This search covers 14 crystals that contain ruthenium. The target maximum zone-centre phonon frequency without LO shift is 404 cm⁻¹, within 10 cm⁻¹. Candidates are calculated one after the other with PET-OMat-S in UPET. Table: mean nearest-neighbour distance for each candidate, from earlier calculations.

```
candidate	mean nearest-neighbour distance (Å)
PdRuSi4 (R-3m)	2.4504
NiCuIrRu (F-43m)	2.5700
AlRu2Mo (Heusler)	2.6453
TaRhRu2 (P4/mmm)	2.7456
Zr2FeRuSe2 (R3m)	2.5450
Ru4AsP (P4mm)	2.3131
Al5Ni2AgRu (Pmm2)	2.4401
Al3PtRhRu (P4mm)	2.5860
CrRuO3 (R3c)	2.0199
VRuSi (P-62m)	2.4639
TaRu3Si2 (P4/mmm)	2.5604
TaRuCN (P-6)	2.0520
TiCoNiRu (F-43m)	2.5583
LaMnRuSi2 (I-4m2)	2.5736
```

Earlier results for crystals that contain ruthenium show a trend. Those with a larger mean nearest-neighbour distance mostly have a lower maximum zone-centre phonon frequency without LO shift. This guides the choice of candidates. Start with Al3PtRhRu. The run gives 382 cm⁻¹. Too low. So the next candidate has a smaller mean nearest-neighbour distance. This is Zr2FeRuSe2, at 2.5450 Å. Result: 256 cm⁻¹. This step went away from the target, although the rule of thumb said otherwise. So the mean nearest-neighbour distance does not explain everything. Zr2FeRuSe2 is set aside, and the search continues. A crystal with a smaller mean nearest-neighbour distance is required because the result lies below the target. Ru4AsP, with a mean nearest-neighbour distance of 2.3131 Å, is calculated next and gives 444 cm⁻¹. A straight line through the last two results puts the target at a mean nearest-neighbour distance of about 2.3624 Å. Of the candidates left, Al5Ni2AgRu comes nearest with 2.4401 Å, and it gives 411 cm⁻¹. It matches 404 cm⁻¹ within the tolerance. The search ends with this crystal.